### Finding a target Young's modulus within crystals that contain calcium

Goal: a Young's modulus of 144.72 GPa, with a tolerance of 6.00 GPa. Candidates: 12 crystals that contain calcium. Method: PET-OMat-S in UPET, one crystal per run. Below, the mean nearest-neighbour distance of each candidate, taken from earlier calculations.

```json
[
  {"candidate": "Sr4Ca2Li3Pt3 (P1)", "mean nearest-neighbour distance (Å)": 2.841},
  {"candidate": "CaLa5 (C2/m)", "mean nearest-neighbour distance (Å)": 3.697},
  {"candidate": "SrCaAsCl (Pmmm)", "mean nearest-neighbour distance (Å)": 2.919},
  {"candidate": "CaB6 (Pm-3m)", "mean nearest-neighbour distance (Å)": 1.867},
  {"candidate": "Ca3GeAs (Pm-3m)", "mean nearest-neighbour distance (Å)": 2.982},
  {"candidate": "Ca3SiTe (P-6m2)", "mean nearest-neighbour distance (Å)": 3.116},
  {"candidate": "BaCaWMoO8 (I-4)", "mean nearest-neighbour distance (Å)": 1.942},
  {"candidate": "Ca4Bi2O (I4/mmm)", "mean nearest-neighbour distance (Å)": 2.728},
  {"candidate": "CaLuScTe2Se2 (P2/m)", "mean nearest-neighbour distance (Å)": 2.818},
  {"candidate": "Ca2SnPI3 (P4/mmm)", "mean nearest-neighbour distance (Å)": 3.094},
  {"candidate": "CaZnCd2O4 (P3m1)", "mean nearest-neighbour distance (Å)": 2.141},
  {"candidate": "Ca2CoWO6 (Fm-3m)", "mean nearest-neighbour distance (Å)": 2.113}
]
```

Among crystals that contain calcium, those with a larger mean nearest-neighbour distance mostly have a lower Young's modulus, according to earlier results. The choice follows that.

Starting with Ca3GeAs gives 49.84 GPa. Too low. A crystal with a smaller mean nearest-neighbour distance comes next: Ca2CoWO6, at 2.113 Å. It gives 168.95 GPa. The last two points suggest, on a straight line, a mean nearest-neighbour distance of about 2.290 Å. With 2.141 Å, CaZnCd2O4 is the closest remaining choice, giving 56.11 GPa. No match was found. Given the rule that guided the search and the values found so far, the mean nearest-neighbour distance of the wanted crystal should fall between 2.113 Å and 2.141 Å. Every untried candidate lies outside that range. The nearest value came from Ca2CoWO6, at 168.95 GPa.